**Co2SiGe (P2_1): mean nearest-neighbour distance against shear strain between [010] and [100]**

At what shear strain between [010] and [100] does the mean nearest-neighbour distance of Co2SiGe (P2_1) reach 2.325 Å, within 0.001 Å? To be settled by PBE calculations in Quantum ESPRESSO 7.5. The available settings are 0, +1.8, +3.6 and +5.4 %. No runs are possible between or beyond them.

Began at 0 % and got 2.339 Å.

An end setting was used first and its value is too high. Only one side is left to search, and +3.6 % comes next, with 2.331 Å.

A straight line through the last two runs reaches the target at about +6.3 %. Nearest available setting is +5.4 %, which gives 2.325 Å.

Inside the tolerance, so search finished. Total: three runs.